A target band gap among crystals that contain germanium

The aim is to find, among 10 crystals that contain germanium, one with a band gap of 2.205 eV to within 0.200 eV. Each candidate was calculated in turn with AM05 in ABINIT 10.8.3. Before the calculations, the structures were relaxed using PBEsol. The table lists the known mean atomic mass of every candidate.

\begin{tabular}{lrr}
\hline
candidate & structure & mean atomic mass (u) \\
\hline
Mg4SiGeO8 & F-43m & 23.3 \\
GePb & I-4m2 & 139.9 \\
Sc2GeS4 & I-4m2 & 41.5 \\
GeBi2S4 & I-4m2 & 88.4 \\
Ge4SnTe5 & Cm & 104.7 \\
Si3Ge & P-4m2 & 39.2 \\
GeC & wurtzite & 42.3 \\
Zr2SiGeO8 & I-4 & 34.3 \\
ZrHfSiGeO8 & I-4 & 41.5 \\
Hf2Si3GeN8 & Pm & 44.7 \\
\hline
\end{tabular}

Among earlier results for crystals that contain germanium, those with a higher mean atomic mass mostly have a smaller band gap, which guides the choice here. Starting with Mg4SiGeO8, we obtain 3.944 eV. Too high. A higher mean atomic mass should help, so Hf2Si3GeN8 (44.7 u) comes next, giving 2.199 eV. That identifies the crystal sought, and no further candidates are needed.